This search goes through 9 crystals with the rock-salt structure that contain phosphorus, calculating one density of states near the Fermi level at a time with PBE in Quantum ESPRESSO, until one comes within 0.030 states/eV per atom of 0.539 states/eV per atom. From earlier calculations, the candidates have the following values of volume per atom.

| candidate | volume per atom (Å³) |
|---|---|
| NbP | 16.29 |
| WP | 15.30 |
| SnP | 21.82 |
| BP | 10.08 |
| TiP | 15.50 |
| AlP | 16.32 |
| HfP | 17.97 |
| YP | 22.77 |
| ScP | 18.71 |

The choice of candidate is guided by earlier results for crystals with the rock-salt structure that contain phosphorus, in which a larger volume per atom mostly came with a lower density of states near the Fermi level.

1. We begin with AlP. Its density of states near the Fermi level comes out as 0.337 states/eV per atom.
2. Since the result is below the target, we look for a smaller volume per atom. WP, at 15.30 Å³, gives 1.048 states/eV per atom.
3. From a linear estimate, a volume per atom of about 16.03 Å³ should hit the target. Of the remaining crystals, NbP is closest at 16.29 Å³, and its result is 0.756 states/eV per atom.

The search ends without finding the crystal. As the rule guiding the search and the results so far suggest, its volume per atom should be between 16.29 Å³ and 16.32 Å³. No candidate that has not yet been tried lies in this interval. Of the crystals computed, AlP gave the closest value, 0.337 states/eV per atom.